# Tuning the biaxial strain in the (0001) plane to reach a chosen minimum direct gap in SrHfCO (R3m)

Here is the question. At which biaxial strain in the (0001) plane does the minimum direct gap of SrHfCO (R3m) reach 1.758 eV, within 0.010 eV? We answer it with HSE06@PBE calculations in GPAW. Before these calculations, the crystal structures had been relaxed. The method for that was PBE. The catch is that runs exist for -2.4, -1.6, -0.8 and 0 % and for nothing in between.

First try: 0 %. That gives 1.847 eV. With the extreme setting yielding an excessive value in the first run, the remaining candidates all lie on a single side. The subsequent calculation at -0.8 % returns 1.760 eV. That result falls inside the tolerance. The search ends here, with two runs in total.